Target minimum direct gap in crystals with the wurtzite structure: candidate search

Among 12 crystals with the wurtzite structure, one with a minimum direct gap of 3.24 eV ± 0.30 eV is sought. Each candidate is calculated in turn, using G0W0@PBE in VASP. Geometry relaxation was done separately, with PBE.

Candidates and their known mean atomic mass:

| candidate | mean atomic mass (u) |
|---|---|
| SiC | 20.05 |
| AlP | 28.98 |
| MgSe | 51.64 |
| BeS | 20.54 |
| BN | 12.41 |
| BAs | 42.87 |
| AlAs | 50.95 |
| MgTe | 75.95 |
| GaP | 50.35 |
| ZnS | 48.72 |
| BeO | 12.51 |
| SiSn | 73.40 |

Guide for the choice: in earlier results on crystals with the wurtzite structure, those with a higher mean atomic mass mostly had a smaller minimum direct gap.

1. The search begins with BAs, which gives 2.85 eV.
2. That is too low. Next comes a crystal with a lower mean atomic mass: BeS, at 20.54 u. It gives 6.63 eV.
3. A candidate with a higher mean atomic mass should bring the value down. The next one is AlP, whose mean atomic mass is 28.98 u, and it gives 3.26 eV.

With a target of 3.24 eV, this crystal meets the criterion, and no further crystals are needed.